The question here is at which share of Se replaced by S the density of SiSe2 (Ibam) reaches 2.15 g/cm³, within 0.08 g/cm³. We answer it with PBE+D3(BJ) calculations in VASP 6.6.1. The available settings are limited to 0, 25, 50, 75 and 100 %.

We start at 50 % and get 3.02 g/cm³. That is too high, and a single run doesn't tell us which way to go, so a second run is made at 25 %. It gives 3.42 g/cm³. That moved away from the target. The next run is on the other side, at 75 %, and gives 2.60 g/cm³. The change helped but fell short, so we continue in the same direction to 100 %, which yields 2.16 g/cm³. The result falls within the tolerance, so the search is finished after four runs.